Goal: a minimum direct gap of 1.005 eV for ZrSiC2 (R3m), within 0.010 eV, set by biaxial strain in the (0001) plane. All runs are PBEsol+SOC calculations in GPAW 26.7.0. All structures had been relaxed with PBE before these calculations. Calculations can be set up at 0, +1.5, +3 and +4.5 % and at no other settings.

Starting at +4.5 % gives 1.150 eV.

The first run already used a setting at the end of the range, and its value came out too high. That leaves only the settings on one side of it, so the next run uses +3 %. It gives 1.081 eV.

A straight-line estimate gives about +1.3 %. The nearest setting, +1.5 %, yields 1.011 eV.

With this result inside the tolerance, the search ends. It took three runs.